Screening of crystals that contain silicon for a target minimum direct gap

This section searches 10 crystals that contain silicon for a minimum direct gap of 1.2 eV within 0.3 eV, calculating one candidate at a time with G0W0@PBEsol in VASP. Before these calculations, the structures were relaxed with r2SCAN. For all candidates the mean atomic mass is available in advance. It is listed below.

| candidate | structure | mean atomic mass (u) |
|---|---|---|
| Cs2SiF6 | Fm-3m | 45.32 |
| Ca2Si | antifluorite | 36.08 |
| FeSi | P2_13 | 41.97 |
| SiS2 | C222_1 | 30.74 |
| SiO2 | rutile | 20.03 |
| AgSiBO4 | I-4 | 30.11 |
| TiSi2O6 | C2 | 22.23 |
| Mg2Si | antifluorite | 25.56 |
| SiGe3 | P3m1 | 61.49 |
| InCuSi2O6 | R3 | 33.05 |

Within crystals that contain silicon, those with a higher mean atomic mass have in earlier results mostly shown a smaller minimum direct gap. The next candidate is chosen with this in mind.

For TiSi2O6, the first candidate, the calculation gives 7.4 eV. Being above the target, the result points to a crystal with a higher mean atomic mass. For FeSi, with 41.97 u, the calculation gives 0.3 eV. Joining the two most recent results by a straight line indicates a mean atomic mass of about 39.47 u. Among those left, Ca2Si (36.08 u) lies nearest and gives 1.2 eV. With this result the search among the crystals is complete, after three runs.